## Target minimum direct gap for AlBN2 (P3m1): search over thickness of a film with (11-20) faces

At which thickness of a film with (11-20) faces does the minimum direct gap of AlBN2 (P3m1) come to 2.004 eV, within 0.040 eV? Calculations with PBEsol+D3(BJ) in GPAW are used to answer this. The geometries used here had been relaxed with r2SCAN. Calculations are available only at the following settings: 4.3, 5.7, 7.1 and 8.6 Å.

The search starts at 8.6 Å, with a result of 2.801 eV. The first run used the extreme setting at one end of the available range, and its value was already too high. Only settings on one side of it could therefore bring the value down, and the next run used 7.1 Å, which gave 2.573 eV.

The direction was correct but the step too small. Continuing to 5.7 Å gives 2.432 eV. The last change moved toward the target but fell short, so the next run is at 4.3 Å, further in the same direction. It gives 2.014 eV. The result agrees with the target of 2.004 eV within the tolerance, so no further runs were made.